## Choosing the biaxial strain in the (0001) plane that gives TiPt6Si2 (P-6) a wanted volume per atom

Using PBEsol in VASP, we look for the biaxial strain in the (0001) plane that brings the volume per atom of TiPt6Si2 (P-6) to 14.59 Å³, within 0.01 Å³. Now, runs can be done at -3, -2, -1 and 0 %, but not at any other setting.

Our opening run at 0 % yields 14.72 Å³.

What we have so far is too high. Physics helps here: stretching a crystal usually gives it more volume. Following that, the next setting is -2 %, and it gives 14.64 Å³.

Following a straight line through the last two results lands us near -3.3 %. Running at the closest setting, -3 %, we get 14.59 Å³.

That is within the tolerance of the target, so the search stops here.